One at a time, 9 films that contain manganese are calculated with RPBE in GPAW until one has a net spin moment per atom of 1.13 μB, within 0.02 μB. Relaxation of the structures was done separately, with PBEsol.

The table lists the density of states near the Fermi level of each candidate from earlier calculations.

```
candidate,crystal structure,film,DOS within 0.2 eV of the Fermi level (states/eV per atom)
MnFeCo2B4(010),–,"8 Å, Mn at the surface",0.68
Mn2FeCuPd2Si2(110),–,"8 Å, Cu at the surface",0.49
MnS(001),–,"12 Å, Mn at the surface",0.58
BaMnAu2(110),P4/mmm,7.3 Å,0.61
BaMn2P2(101),–,"7 Å, P at the surface",0.77
BaMn2SbP(101),–,"7 Å, Sb at the surface",0.73
Mn5Pd3Pt2Ge5(10-10),–,"10 Å, Pt at the surface",0.45
MnPdGe(10-10),–,"10 Å, Pd at the surface",0.42
Mn3Cd2S5(001),–,"12 Å, Cd at the surface",0.43
```

The choice is guided by earlier results for films that contain manganese: where the density of states near the Fermi level is higher, values of net spin moment per atom are mostly lower. The first result, for BaMn2P2(101), is 0.86 μB. That is too low, so a crystal with a lower density of states near the Fermi level comes next: MnFeCo2B4(010), with 0.68 states/eV per atom. It gives 0.51 μB. Against the rule of thumb, MnFeCo2B4(010) moved the result away from the target. The density of states near the Fermi level alone does not decide, and the search continues. Since the result is too low, Mn2FeCuPd2Si2(110), whose density of states near the Fermi level is lower at 0.49 states/eV per atom, was calculated next, giving 1.14 μB. This is the crystal that was looked for, and the search ends.